The aim is to find the share of Cl replaced by Br at which the band gap of CsPbCl3 (cubic perovskite) reaches 1.484 eV, to within 0.010 eV. The band gap is calculated with PBEsol in VASP. Calculations are available only at the following settings: 0, 33.3, 66.7 and 100 %.

The first run, at 0 %, gives 1.843 eV. The search proceeds to 66.7 % and obtains 1.482 eV. This follows from the first run, made at the edge of the range, having returned too high a value, which left only one side to explore. As this falls within the tolerance, the search is complete.